Target: a minimum optical phonon frequency of 59.2 cm⁻¹, give or take 5.0 cm⁻¹. Candidates: 16 crystals of three elements. Method: GFN1-xTB in tblite, one crystal per run.

From earlier calculations, the bulk modulus of each candidate is already known:

\begin{tabular}{lr}
\hline
candidate & bulk modulus (GPa) \\
\hline
HfTi5N6 (P2/m) & 224.0 \\
SiGe3Sn2 (P3m1) & 64.2 \\
Zr2CuSe4 (spinel) & 70.1 \\
Si2CN4 (P2\_1/m) & 249.3 \\
Ti3SeS2 (P-6m2) & 82.5 \\
Si5SnC6 (Pm) & 196.9 \\
Ti4CN3 (C2/m) & 243.4 \\
Ga3As2P (P3m1) & 60.7 \\
Si4GeC5 (Cm) & 196.6 \\
AlB5P6 (Cm) & 134.8 \\
Al4GaP5 (R3m) & 68.6 \\
Ga4InAs5 (Imm2) & 59.1 \\
Ga7As2P5 (R3m) & 65.7 \\
Al2GaAs3 (P3m1) & 63.5 \\
Ti4VC5 (R-3m) & 263.6 \\
Si4Ge5Sn (I-4) & 76.4 \\
\hline
\end{tabular}

Earlier results for crystals of three elements show that those with a higher bulk modulus mostly have a higher minimum optical phonon frequency. That guides the choice here.

We start with Ti3SeS2, which gives 90.4 cm⁻¹.

Above target. Next is Ga4InAs5, with a lower bulk modulus of 59.1 GPa. Result: 35.5 cm⁻¹.

A straight line through the last two results puts the target at a bulk modulus of about 69.2 GPa. Of the candidates left, Al4GaP5 comes nearest, at 68.6 GPa, and gives 58.4 cm⁻¹.

This crystal meets the condition, and the search ends here.